The goal is a minimum direct gap of 2.39 eV for Mn2PCl (R-3m), within 0.01 eV. We vary the pressure and calculate each setting with PBE+U in VASP 6.6.1. The crystal structures used here are relaxed beforehand with PBE. The workflow accepts only 0, 1.5, 3, 4.5 and 6 GPa as settings, so the answer has to come from this list.

Our first run uses 0 GPa and returns 2.44 eV. We begin at the edge of the range and get a value that is too high. This leaves one direction open, so we continue with 3 GPa and obtain 2.35 eV. A straight line through the last two points meets the target at roughly 1.7 GPa. At 1.5 GPa, the nearest setting, we get 2.40 eV. That hits the target. The search ends at 1.5 GPa with 2.40 eV, after three runs.

Here are all of these runs in one table, in the order we ran them.

```
pressure (GPa),minimum direct gap (eV)
0,2.44
3,2.35
1.5,2.40
```